We are looking for a crystal among 10 films that contain phosphorus whose electron affinity is 4.141 eV, give or take 0.040 eV. Each candidate is calculated separately with PBEsol+D3(BJ) in GPAW. We did not relax the structures with the same method. They had already been relaxed with PBE.

Earlier calculations give the band gap for each of the candidates, as listed below.

```
candidate         crystal structure    film  band gap (eV)
Al5GaAs4P2(010)                  Cm  18.0 Å           0.92
Al2Ga3As3P2(100)               Imm2   4.0 Å           1.86
In2AsP(11-20)                   R3m   6.4 Å           0.57
Al4GaP5(100)                    I-4   4.4 Å           0.73
InP(10-10)                 wurtzite  14.6 Å           0.79
GaInP2(11-20)                   R3m   6.1 Å           0.58
Al3Ga2As3P2(100)               Imm2   8.0 Å           1.17
AlP(11-20)                 wurtzite   7.8 Å           1.86
AlIn2As2P(010)                   Cm   4.2 Å           1.83
GaP(110)                zinc blende  11.7 Å           1.18
```

Earlier results for films that contain phosphorus show that those with a larger band gap mostly have a smaller electron affinity. We use this to guide the choice. Our first candidate, Al3Ga2As3P2(100), gives an electron affinity of 4.220 eV. Too high. We pick AlIn2As2P(010), whose band gap is larger at 1.83 eV, and obtain 3.508 eV. A linear estimate from the last two results points to a band gap of roughly 1.24 eV. The closest candidate left is GaP(110), at 1.18 eV, which gives 4.144 eV. With this result, the crystal we were after has been found.